This study searches for the biaxial strain in the (010) plane that brings the density of CoNi2PdSi8 (Cm) to 5.07 g/cm³, to within 0.01 g/cm³, using PBEsol calculations in SIESTA. Runs can be performed at -0.8, 0, +0.8 and +1.6 %, and at no settings in between.

We start at 0 %, where the calculation yields 5.16 g/cm³. At this point the result is too high. It is known that stretching a crystal usually lowers its density. This points the search toward +1.6 %, where the value is 5.07 g/cm³. This meets the target of 5.07 g/cm³ within the tolerance, so the search stops after two runs.